Finding the biaxial strain in its plane that gives GeSn2Se6 (single layer) the wanted electron affinity

I am looking for the biaxial strain in its plane at which the electron affinity of GeSn2Se6 (single layer) comes to 5.459 eV (within 0.006 eV), using r2SCAN in GPAW. I have set up calculations at -1, -0.5, 0, +0.5 and +1 % only. Settings between these values are not possible.

I started at -1 %, which gives 5.430 eV. First run: extreme setting, value too low. Remaining settings lie on one side. Run at 0 % gives 5.492 eV. On a linear estimate through the last two runs, the target lies at about -0.53 %. I used -0.5 %, the nearest available, and obtained 5.462 eV. This result lies within the tolerance, and I ended the search at this point.